Tuning the electronic permittivity of AlN (wurtzite) by biaxial strain in the (0001) plane

We want the biaxial strain in the (0001) plane at which AlN (wurtzite) has an electronic permittivity of 4.30, with a tolerance of 0.01. Each run is an r2SCAN calculation in the unnamed code. For this question, the set of allowed settings is fixed: 0, +1.2, +2.4 and +3.6 %.

Starting at 0 %, the calculation gives 4.20. The result of the first run, made at the edge of the range of settings, was below the target. This leaves settings on one side only. Of these, +1.2 % is run next, with the result 4.23. A linear estimate from the last two runs puts the target near +4.0 %. We use the closest available setting, +3.6 %. It gives 4.30. This lies within the tolerance around the target, and the search is complete after three runs.